This protocol describes a search for the biaxial strain in the (001) plane at which the in-plane stress of Ta (bcc) equals −2.3 GPa within 0.2 GPa. All runs use PBE in VASP. Keep in mind that calculations are possible at -1, -0.5, +0.5 and +1 % and at no other settings.

The first run, at +0.5 %, gives 1.0 GPa. Known from physics: more stretching needs more tensile stress. With the current value too high, the search moves to −0.5 % and obtains −1.1 GPa.

From a linear estimate through the two most recent runs, the target should lie at about −1.07 %. The next run is at −1 %, the nearest available setting, and gives −2.2 GPa. This lies within the tolerance around the target of −2.3 GPa, so the search ends after three runs.

The table below lists every run described above, in the order in which it was made.

\begin{tabular}{lr}
\hline
strain (\%) & in-plane stress (GPa) \\
\hline
0.5 & 1.0 \\
-0.5 & -1.1 \\
-1 & -2.2 \\
\hline
\end{tabular}